Determination of the biaxial strain in the (001) plane at which MnAl (CsCl type) attains a prescribed density of states near the Fermi level

The biaxial strain in the (001) plane at which the density of states near the Fermi level of MnAl (CsCl type) reaches 1.025 states/eV per atom, within 0.006 states/eV per atom, is determined from calculations with LDA in CP2K. The set of settings for which runs are possible is limited to 0, +0.8, +1.6 and +2.4 %.

The first calculation, at +1.6 %, gives 0.946 states/eV per atom. A second run is required because the first value lies below the target and a single point does not indicate the direction. At +0.8 %, 0.998 states/eV per atom is obtained. The target has not yet been reached in the direction taken, and the search is continued at 0 %, where 1.024 states/eV per atom is obtained. The target value, 1.025 states/eV per atom, is thus reached within the tolerance, and the search was stopped.